Calculations with G0W0@PBE, performed in ABINIT, are used to locate the biaxial strain in the (111) plane at which InP (zinc blende) has a minimum direct gap of 1.28 eV, within 0.02 eV. All structures entered the calculations already relaxed, the relaxation having been done with PBEsol. Within this study, a crystal can be computed at -1, 0, +1 and +2 % only.

At −1 %, the starting point, the calculation returns 1.33 eV. Since the first run already used an extreme setting and its result came out too high, there was no choice about the direction of the next step. That step was +1 %, with a result of 1.12 eV. Since the target falls between the values found at −1 % and +1 %, a setting in between, 0 %, is tried next. The result is 1.29 eV. This meets the target within the tolerance, and three runs were needed in all. Interpolation suggests that the precise value of 1.28 eV lies at around +0.06 %.